Dependence of the mean nearest-neighbour distance of Si5Ge (Pmma) on strain along [010] under uniaxial stress

Calculations with VASP at the r2SCAN level are used to find the strain along [010] under uniaxial stress at which Si5Ge (Pmma) has a mean nearest-neighbour distance of 2.3498 Å ± 0.0010 Å. No runs are provided outside the set -2.4, -1.6, -0.8 and 0 %.

At −2.4 %, the first calculation yields 2.3469 Å. Value so far: too low. Physically, stretching a crystal usually moves its atoms apart. The search therefore moves to −0.8 %, with the result 2.3564 Å. From the last two points, a straight line predicts the target at about −1.91 %. Running at −1.6 %, the nearest available value, gives 2.3526 Å. Result: no setting within the tolerance. Neighbouring settings −2.4 % and −1.6 % give values on either side of 2.3498 Å. The nearer one is −1.6 %, at 2.3526 Å. Interpolating linearly, 2.3498 Å would be reached at about −1.99 %.

The runs described above are listed below in the order in which they were made.

```
strain (%)  mean nearest-neighbour distance (Å)
−2.4                                     2.3469
−0.8                                     2.3564
−1.6                                     2.3526
```